Solution: a crystal among crystals of space group P4/mmm with a set entropy at 298 K

Among 12 crystals of space group P4/mmm, we look for one with an entropy at 298 K within 0.8 J/(K·mol of atoms) of 22.1 J/(K·mol of atoms). Calculations with PET-OMAD-S in UPET are run for one candidate at a time.

We begin from earlier calculations, which give the following mean nearest-neighbour distance for the candidates.

```
candidate  mean nearest-neighbour distance (Å)
Ti2BeRu                                  2.599
TaNbC2                                   2.223
TiTa3C4                                  2.168
Mg4GePb                                  2.823
Y2CdHg                                   3.182
LuTiN2                                   2.208
TiRu6Mo                                  2.681
ZrHf3N4                                  2.234
Ca2SeS                                   2.876
ZnNiAu2                                  2.705
TaNbNi2                                  2.676
CuRu                                     2.530
```

Among crystals of space group P4/mmm, a larger mean nearest-neighbour distance mostly goes with a higher entropy at 298 K, according to earlier results. We use this to choose the next candidate. The search starts with Ca2SeS, which gives 32.0 J/(K·mol of atoms). The result is above the target. We therefore turn to a crystal with a smaller mean nearest-neighbour distance, namely CuRu (2.530 Å), and obtain 34.0 J/(K·mol of atoms). With CuRu, the value moved away from the target instead of towards it. This shows that the mean nearest-neighbour distance does not settle the matter alone, and the search continues. Since the value is too high, we choose TiTa3C4, whose mean nearest-neighbour distance is smaller, at 2.168 Å. Its result is 19.5 J/(K·mol of atoms). From a straight line through the two latest results, we expect the target near a mean nearest-neighbour distance of 2.233 Å. The nearest remaining candidate is ZrHf3N4, with 2.234 Å, which gives 21.6 J/(K·mol of atoms). Since this result lies within the tolerance, this crystal is the one sought.